Task for ZrNiPt2Si4 (Pm): tune the strain along [001] under uniaxial stress until the mean nearest-neighbour distance hits 2.4387 Å, within 0.0007 Å. All runs use PET-OMat-S in UPET. The setup allows runs at -2.4, -1.2, 0, +1.2 and +2.4 % and at no other settings.

Starting point +2.4 %. Result: 2.4480 Å. The value so far is too high. Since stretching a crystal usually moves its atoms apart, the next run moves to +1.2 %, which gives 2.4436 Å. The linear estimate from the last two runs points to −0.1 %. We run at 0 %, the closest setting we have, and get 2.4390 Å. The result falls within the tolerance, and the search ends.